Which of 15 crystals that contain tantalum has a longitudinal speed of sound of 6.099 km/s, within 0.100 km/s? We answer this by calculating the longitudinal speed of sound with SevenNet-l3i5 in SevenNet 0.13.0, one candidate after the other. The following table gives the volume per atom for each candidate, as obtained in earlier calculations.

| candidate | structure | volume per atom (Å³) |
|---|---|---|
| TaNbCrC3 | I4mm | 10.694 |
| Sr2LaTaO6 | R-3 | 15.588 |
| TaPb2AsS6 | C2/m | 23.513 |
| ScTaO4 | Pnc2 | 11.968 |
| TaSiC2 | P3m1 | 12.362 |
| TaNbAg2O6 | R3 | 12.674 |
| TaSbO5 | Amm2 | 14.139 |
| Hf3Ta3C2N | P3 | 15.029 |
| Y3TaO7 | Cmmm | 13.834 |
| HfTaSi | Pnma | 17.722 |
| TaWMo2 | F-43m | 16.488 |
| TaNb3Sb2As2 | Pmm2 | 19.761 |
| Lu3TaO7 | Cmmm | 13.015 |
| TaW | Cmmm | 17.099 |
| Zr2TaC2N | P-3m1 | 12.186 |

In earlier results for crystals that contain tantalum, the longitudinal speed of sound has mostly been lower where the volume per atom is larger, so the volume per atom serves as a guide for picking candidates. For the first candidate, Sr2LaTaO6, the calculation gives 5.307 km/s. Since the value is too low, we pick Lu3TaO7, whose volume per atom is smaller at 13.015 Å³. The calculation gives 5.509 km/s. That is too low, so the next candidate has a smaller volume per atom: ScTaO4, with 11.968 Å³. It gives 6.129 km/s. This is the crystal the search was looking for.